The task is to find the shear strain between [001] and [110] that gives LaAlO3 (cubic perovskite) a maximum zone-centre phonon frequency without LO shift of 661.30 cm⁻¹, to within 0.60 cm⁻¹. The runs use PET-MAD-S 1.6 in UPET. Calculations are available only at the following settings: 0, +1.12, +2.25 and +3.38 %.

A first calculation at 0 % yields 653.24 cm⁻¹. Starting at an extreme setting gave a value below the target. The remaining candidates therefore all lie on one side, and +1.12 % is tried next. The result is 657.27 cm⁻¹. From the last two runs, a linear estimate gives about +2.2 %. The closest available setting, +2.25 %, yields 661.35 cm⁻¹. The search is complete, since the result now meets the target of 661.30 cm⁻¹ within the tolerance. It used three runs.